Our aim was to locate the strain along [001] under uniaxial stress at which Tl2BiSb (P4/mmm) has a density of 10.612 g/cm³, allowing a deviation of 0.007 g/cm³, and we did this through a series of PBEsol calculations in Quantum ESPRESSO. Our runs are restricted to -2, -1, 0, +1 and +2 %, which means any answer must come from among these points.

At 0 %, the first calculation returned 10.570 g/cm³. Since stretching a crystal usually lowers its density, and the value found so far was too low, the search shifted to -2 %, where the result was 10.649 g/cm³. Drawing a straight line through the two most recent results puts the target near -1.1 %. We therefore chose -1 %, which is as close as the settings allow, and found 10.608 g/cm³. That is close enough to the target of 10.612 g/cm³, and no further runs were needed.